The aim is to find the share of P replaced by As at which AlIn5P6 (Pmm2) has a lattice parameter b of 12.323 Å, within 0.020 Å. The runs were made with PBEsol in VASP 6.6.1. Runs are possible at 0, 33.3, 66.7, 83.3 and 100 %, and not at any setting in between.

Starting at 66.7 %, the calculation gives 12.648 Å.

This is too high. With only one run, the direction is not yet known, so a second run is made at 0 %. It gives 12.335 Å.

The target, 12.323 Å, is reached within the tolerance, so the search ends.